Calculations with r2SCAN in VASP were used to find the pressure at which Ge8Se5S3 (C2/m) attains a lattice parameter b of 7.783 Å, within 0.002 Å. The settings available for the runs are limited to 0, 0.5, 1 and 1.5 GPa.

Initially, a value of 7.817 Å was obtained at 0 GPa. The result up to this point was too high. This, together with the fact that pressure usually shortens the lattice parameters, led to 1 GPa being calculated next, and 7.782 Å was obtained.

The value agrees with the target of 7.783 Å within the tolerance, and the search was therefore stopped after two runs. By interpolation between the runs, a value of exactly 7.783 Å would be reached at about 0.971 GPa.